This part concerns ZnS (wurtzite). Using PBE calculations in VASP, I search for the biaxial strain in the (0001) plane at which its maximum zone-centre phonon frequency without LO shift is 325.1 cm⁻¹, give or take 0.6 cm⁻¹. I can only run calculations at the following settings: -2, -1, 0, +1 and +2 %.

I started at 0 %, which gives 321.6 cm⁻¹.
The value is too low so far. With only one point the direction is unknown, so next I calculated at −1 % and got 324.9 cm⁻¹.
That is close enough to the target of 325.1 cm⁻¹, and the search ends here.